## Picking a crystal by its Fermi velocity from crystals that contain molybdenum

The question is which of 11 crystals that contain molybdenum has a Fermi velocity of 3.73 ×10⁵ m/s, to within 0.20 ×10⁵ m/s. To answer it, we calculate the Fermi velocity candidate by candidate, using PBE in Elk. The crystal structures themselves come from an earlier relaxation with PBEsol, a separate method.

We already have the mean atomic mass for all candidates, as listed here:

```
candidate,structure,mean atomic mass (u)
NbRu2Mo,P4/mmm,97.7
TiNbMo2,Heusler,83.2
WMoN2,Pmm2,77.0
NbWMo2,Heusler,117.2
WMo,P2_1/m,139.9
Al2Mo,P4/mmm,50.0
MnMoH,P3m1,50.6
VMoH,Cm,49.3
MnMo,Cmmm,75.4
TiMoC2,P-3m1,42.0
MoC,zinc blende,54.0
```

To choose well, we use what earlier results show for crystals that contain molybdenum, namely that a higher mean atomic mass mostly comes with a higher Fermi velocity.

First we calculate NbRu2Mo and get a Fermi velocity of 4.61 ×10⁵ m/s. Since the result is too high, the next candidate should have a lower mean atomic mass. We take MnMo (75.4 u) and get 4.27 ×10⁵ m/s. The value is above the target. We move to a lower mean atomic mass and pick MoC, with 54.0 u, which gives 3.74 ×10⁵ m/s. That is the crystal we wanted. The search ends here.